At which pressure does the lattice parameter c of LiVSe2 (R-3m) come to 17.95 Å, within a tolerance of 0.04 Å? This is established through calculations with PBEsol using the unnamed code. Calculations can be performed only at the following settings: 0, 2, 4 and 6 GPa.

The starting point is 0 GPa, which gives 18.66 Å.
The result so far is too high. The relation that pressure usually shortens the lattice parameters determines the side on which the search continues, and the calculation at 4 GPa yields 18.14 Å.
A linear estimate based on the last two results places the target near 5.5 GPa. The run is therefore made at 6 GPa, the closest available setting, and yields 17.95 Å.
With 17.95 Å at 6 GPa, the target is reached. The search thus concluded after three runs.